I sought the thickness of a film with (11-20) faces at which the mean nearest-neighbour distance of AlGaBi2 (P3m1) reaches 2.7207 Å within 0.0020 Å, using SevenNet-l3i5 calculations in SevenNet 0.13.0. Calculations can be carried out only at the following settings: 4.5, 6.7, 8.9 and 11.2 Å.

I began at 4.5 Å and obtained 2.6926 Å. My first run, at an end of the range of settings, fell short of the target. With every remaining setting on one side of it, I continued with 8.9 Å and obtained 2.7349 Å. With the target enclosed by the runs at 4.5 Å and 8.9 Å, the next calculation used 6.7 Å and yielded 2.7200 Å. This is close enough to 2.7207 Å to fall within the tolerance, so no further runs were needed.